Task: among 9 crystals that contain manganese, find one with a net spin moment per atom of 0.498 μB ± 0.080 μB. Each candidate is calculated separately with HSE06 in the unnamed plane-wave code. Relaxation of the structures had been done earlier, with PBEsol. The density of states near the Fermi level of each candidate is known from earlier calculations:

```
candidate               DOS within 0.2 eV of the Fermi level (states/eV per atom)
Mn4Co3Ni (P4/mmm)                                                             0.5
Mn3Ge2Sn (P6/mmm)                                                             0.4
MnCoRhGe (F-43m)                                                              0.2
Ba2MnCu2Se2O2 (I4/mmm)                                                        0.0
Mn2ZnO6 (P-31m)                                                               0.1
MnCoGe (P6_3/mmc)                                                             0.2
MnGaNiRh (Pmmm)                                                               0.2
Mn4N (Pm-3m)                                                                  0.5
MnCo2Si (Heusler)                                                             0.2
```

Guide for the choice: in earlier results for crystals that contain manganese, the net spin moment per atom was mostly larger where the density of states near the Fermi level was higher.

First run: MnCoGe, giving 1.493 μB. Above the target. Next is Ba2MnCu2Se2O2, whose density of states near the Fermi level is lower at 0.0 states/eV per atom, with a result of 0.553 μB. This crystal is the one sought, and the search ends here.